## Finding the strain along [11-20] under uniaxial stress that gives InCuSeS (R3m) a chosen volume per atom

Which strain along [11-20] under uniaxial stress gives InCuSeS (R3m) a volume per atom of 22.688 Å³? We accept any result within 0.009 Å³. To find out, we run PET-MAD-S 1.6 calculations in UPET. Only the following settings can be chosen for a run: -1, -0.5, 0, +0.5 and +1 %.

First we try 0 %. We obtain 22.647 Å³.

The current value is too low. Here the physics helps, since stretching a crystal usually gives it more volume. The next setting is therefore +0.5 %. It gives 22.692 Å³.

This result is within the tolerance. No more runs are needed.